The goal is a defect formation energy of 2.1 eV, within 0.1 eV. The candidates are 8 point defects in crystals that contain tantalum. We calculate them one after the other with rev-vdW-DF2, using Quantum ESPRESSO 7.5.

We already know the outward shift of the neighbours of every candidate from earlier calculations:

| candidate | crystal structure | defect | mean outward shift of neighbours (Å) |
|---|---|---|---|
| TaMoSe4 | P-6m2 | Mo vacancy, cell of 23 atoms | 0.00 |
| TaWSe4 | P-6m2 | W-on-Se antisite (next to 3 W), cell of 24 atoms | -0.19 |
| TaWTeS3 | P3m1 | W vacancy, cell of 23 atoms | -0.01 |
| TaWS4 | P-6m2 | S vacancy (next to 3 Ta), cell of 23 atoms | 0.15 |
| TaMoS4 | P-6m2 | Ta-on-Mo antisite, cell of 24 atoms | 0.02 |
| TaWMo2S8 | P3m1 | S vacancy (site 2 of 8), cell of 35 atoms | 0.05 |
| Ta2PdS6 | C2/m | S vacancy (site 1 of 3), cell of 26 atoms | 0.14 |
| TaNbSeS3 | P3m1 | Se vacancy, cell of 23 atoms | 0.15 |

For point defects in crystals that contain tantalum, earlier results show that a larger outward shift of the neighbours mostly goes with a lower defect formation energy. We use this to pick the next candidate.

1. For the W vacancy in TaWTeS3, the first candidate, the defect formation energy is 3.0 eV.
2. The result is too high. Next comes a crystal with a larger outward shift of the neighbours. We take the S vacancy in TaWMo2S8 (0.05 Å) and get 3.2 eV.
3. The S vacancy in TaWMo2S8 gives a result further from the target. This contradicts the rule of thumb. Other things besides the outward shift of the neighbours matter. We keep searching. Being above the target, this pointed towards a larger outward shift of the neighbours, so I took the S vacancy in Ta2PdS6 next, with an outward shift of the neighbours of 0.14 Å, and got 2.1 eV.

This matches the target of 2.1 eV. The search ends here.